The question is at which pressure the lattice parameter c of ZrHfS4 (P-3m1) comes to 10.915 Å, within 0.040 Å. It was answered by calculations with LDA using ABINIT 10.8.3. Results can be obtained at 0, 1, 2 and 4 GPa, and at no other settings.

The calculation at 0 GPa, the first of the series, gave 11.328 Å.
The result up to this point was too high. This, together with the fact that pressure usually shortens the lattice parameters, led to 2 GPa being calculated next, and 11.008 Å was obtained.
The change was in the correct direction but insufficient. A run at 4 GPa, further along, gave 10.819 Å.
The search was concluded without success. Neighbouring settings 2 GPa and 4 GPa give results on either side of 10.915 Å, but outside the tolerance. A linear estimate puts the target at roughly 3.0 GPa, while the best available result is 11.008 Å, for 2 GPa.

All runs are summarized below in chronological order.

```
pressure (GPa)	c (Å)
0	11.328
2	11.008
4	10.819
```